Using LDA in SIESTA, we search for the biaxial strain in the (100) plane at which the Fermi velocity of NiB (Cmcm) equals 4.49 ×10⁵ m/s to within 0.02 ×10⁵ m/s. In answering this, we are restricted to the settings at which a run can be made, namely -3.6, -2.4, -1.2 and 0 %.

At 0 %, the first calculation gives a value of 4.58 ×10⁵ m/s. A value that is too high at an end of the range tells us which way to go, since settings exist on one side only. The next step is -1.2 %, and this run gives 4.48 ×10⁵ m/s.

This meets the target of 4.49 ×10⁵ m/s within the tolerance, which brings the search to an end. If we interpolate between the runs, the value of exactly 4.49 ×10⁵ m/s corresponds to about -1.08 %.